The question here is which biaxial strain in the (0001) plane brings the density of ScZnInO4 (R3m) to 5.56 g/cm³, within 0.01 g/cm³. I ran WC in SIESTA 5.4.2 to find it. The available runs cover -2, -1, 0, +1 and +2 % and nothing in between.

Starting at 0 %, I obtain 5.43 g/cm³. At this point the value was too low, and it is known that stretching a crystal usually lowers its density. Following that, I tried -1 %, which gave 5.49 g/cm³.

Drawing a straight line through the last two results puts the target at about -2.2 %. At -2 %, the nearest setting I can use, the result is 5.56 g/cm³. This lies close enough to the target of 5.56 g/cm³, and I stopped after three runs.